Target: a volume per atom of 13.296 Å³ for Ni3PtSi3Ge (Pm), within 0.010 Å³. Variable: strain along [001] under uniaxial stress. Method: PBE in the unnamed plane-wave code. The calculations can be done at -3, -1.5, 0, +1.5 and +3 % and at no other setting.

First run: +3 %, giving 13.565 Å³. Because stretching a crystal usually gives it more volume and the current value is too high, the next setting to try is +1.5 %. This yields 13.502 Å³. Draw a straight line through the last two results. It meets the target at roughly -3.4 %. Next run: -3 %, giving 13.293 Å³. This lies within the tolerance. The search ends.